Longitudinal speed of sound of crystals that contain zinc: selection of a candidate

Among 12 crystals that contain zinc, one with a longitudinal speed of sound of 3.775 km/s within 0.070 km/s is sought. Each candidate is calculated separately using PET-OMAD-S in UPET. The table below lists the mean nearest-neighbour distance of each candidate, taken from earlier calculations.

```
candidate      structure  mean nearest-neighbour distance (Å)
ZnCd4S5               Cm                               2.4433
Zn4TeSe2S           C2/m                               2.5526
MgZnSi2Sb2As2         C2                               2.4756
Ta2Zn3CdN6            C2                               1.9908
La2ZnNiSe6           R-3                               2.5526
V2ZnCdO7            C2/m                               1.7844
LiZnPt2           P4/mmm                               2.5630
ZnAlInSe4            I-4                               2.4467
Zn2CdO3             P3m1                               1.9906
ZnBeS2               R3m                               2.1501
Mg2Zn2Te3Se         Fmm2                               2.5682
Sr2Zn4InTl          R-3m                               3.0384
```

For crystals that contain zinc, earlier results indicate that the longitudinal speed of sound is mostly lower when the mean nearest-neighbour distance is larger. This rule guided the next choice.

The search begins with ZnCd4S5, which gives 4.305 km/s. The value is above the target, and Mg2Zn2Te3Se, with a larger mean nearest-neighbour distance of 2.5682 Å, is tried next. It gives 3.773 km/s. The search ends here, as this crystal fits the target. In total, two runs were made.